Among 13 point defects in crystals that contain boron, we searched for one with a change in volume per atom of -1.88 % to within 0.30 %. Each candidate was calculated in turn with PBEsol as implemented in the unnamed plane-wave code.

Previous calculations give the distance to the site's neighbours of all candidates. They are summarised in the table that follows.

```
candidate  crystal structure                      defect  mean distance to neighbours (Å)
AlB2                  P6/mmm  Ge-doped, cell of 24 atoms                            2.450
MoB2                    R-3m   V-doped, cell of 24 atoms                            2.293
TaB2                  P6/mmm   V-doped, cell of 24 atoms                            2.384
Mo3B2                 P4/mbm  Nb-doped, cell of 30 atoms                            2.627
RuB2                    Pmmn  Al-doped, cell of 24 atoms                            2.117
YB6                    Pm-3m  Ta-doped, cell of 28 atoms                            3.041
FeCo3B4                   Pm  Ga-doped, cell of 32 atoms                            2.243
B                       R-3m  Sn-doped, cell of 48 atoms                            2.148
TiB2                  P6/mmm                    6.25% Nb                            2.387
Ga5InBAs7                R3m  Sn-doped, cell of 56 atoms                            2.592
BaB6                   Pm-3m  Sr-doped, cell of 56 atoms                            3.107
ScB2                  P6/mmm  Ga-doped, cell of 24 atoms                            2.002
UReB4                   Cmmm  Nb-doped, cell of 24 atoms                            2.739
```

Among point defects in crystals that contain boron, a larger distance to the site's neighbours mostly goes with a smaller change in volume per atom, according to earlier results. We use this to guide the search. We started with V-doped MoB2, which gave -1.07 %. The value was too high. The next candidate, TiB2 with 6.25% Nb, has a larger distance to the site's neighbours of 2.387 Å, and it gave 0.55 %. The result for TiB2 with 6.25% Nb moved away from the target, against the rule of thumb. So the distance to the site's neighbours is not all that counts. To lower the result, the next candidate needed a larger distance to the site's neighbours. Nb-doped UReB4, with 2.739 Å, gave -2.06 %. It is therefore the crystal that was looked for. The search required three runs.